The target is a band gap of 2.8 eV, within 0.2 eV, and the candidates are 8 crystals of space group R32. Calculations with r2SCAN in Quantum ESPRESSO are run for one of them at a time. The geometry of each crystal comes from an earlier relaxation with PBEsol.

The table below lists the known mean atomic mass of each candidate.

```
candidate  mean atomic mass (u)
ScAlO3                     24.0
KLiTa2O6                   50.4
LaYAl2O6                   37.8
LaScAl2O6                  33.4
TaNb2N3                    68.1
LiTa2AgO6                  57.3
KLiNb2O6                   32.8
Zr3Nb3Hg2                 119.2
```

For crystals of space group R32, earlier results suggest that where the mean atomic mass is higher, the band gap is mostly smaller. That points us toward the next candidate.

The search begins with LaScAl2O6, whose band gap turns out to be 4.4 eV.

Since the value is too high, we pick a candidate with a higher mean atomic mass. That is LiTa2AgO6, at 57.3 u, which yields 2.0 eV.

From a linear estimate based on the last two results, the target lies at a mean atomic mass of about 49.3 u. The nearest remaining candidate, KLiTa2O6 with 50.4 u, gives 2.7 eV.

This is the crystal we were looking for, and the search ends here.